For ZrTi3O8 (P-4m2) I looked for the strain along [001] under uniaxial stress that gives a density of 4.101 g/cm³, accepting a deviation of up to 0.005 g/cm³. The calculations were done with PET-MAD-S 1.6 in UPET 0.3.1. The settings open to me are -3, -1.5, 0, +1.5 and +3 %. Nothing in between can be run.

A first calculation at 0 % yields 4.151 g/cm³. The value so far is too high. Since stretching a crystal usually lowers its density, I moved to +1.5 %, which gave 4.127 g/cm³. A linear estimate from the last two points puts the target near +3.1 %. I ran the closest setting, +3 %, and got 4.104 g/cm³. This is close enough to the target of 4.101 g/cm³, and the search ends after three runs.